Finding the strain along [010] under uniaxial stress for a set volume per atom in ZrNiPt2Ge4 (Pm)

The search varies the strain along [010] under uniaxial stress until the volume per atom of ZrNiPt2Ge4 (Pm) matches 17.141 Å³ within 0.006 Å³, using PET-OMat-S in UPET. Only the settings -2, -1, 0, +1 and +2 % are available for this search.

The first run, at -2 %, gives 17.031 Å³. The value so far is too low. Since stretching a crystal usually gives it more volume, the search moves to -1 %, which gives 17.057 Å³.

A straight line through the last two runs reaches the target at about +2.2 %. The nearest available setting is +2 %, and it gives 17.143 Å³. This lies within the tolerance, so the search stops here.

For reference, the table lists each run in the order in which it was performed.

```
strain (%)  volume per atom (Å³)
-2                        17.031
-1                        17.057
2                         17.143
```